## Finding a crystal with a set transverse speed of sound among crystals of space group P3m1

Which of 11 crystals of space group P3m1 has a transverse speed of sound of 2.12 km/s, to within 0.08 km/s? We calculate the transverse speed of sound with SevenNet-l3i5 in SevenNet 0.13.0, one candidate at a time. Each candidate's mean atomic mass is already available. The table below collects these values.

| candidate | mean atomic mass (u) |
|---|---|
| MgZnCd2S4 | 55.34 |
| Si7SnC8 | 25.71 |
| Ga3SbAs2 | 80.13 |
| HfTi4CrN6 | 42.17 |
| CoNiCuIr | 93.35 |
| CdSiN2 | 42.13 |
| YGaN2 | 46.66 |
| ZnHgS2 | 82.52 |
| VMoN2 | 43.73 |
| HfTiTaN3 | 74.89 |
| Co2RhRu | 80.46 |

For crystals of space group P3m1, earlier results suggest that mean atomic mass and transverse speed of sound mostly move in opposite directions. A candidate with a higher mean atomic mass is therefore likely to have a lower transverse speed of sound, and we choose accordingly.

We begin with Co2RhRu, for which the calculation gives 2.76 km/s. Too high, then, and so the next candidate should have a higher mean atomic mass. We take CoNiCuIr (93.35 u) and find 2.16 km/s. This is the crystal we were looking for, and the search ends here after two runs.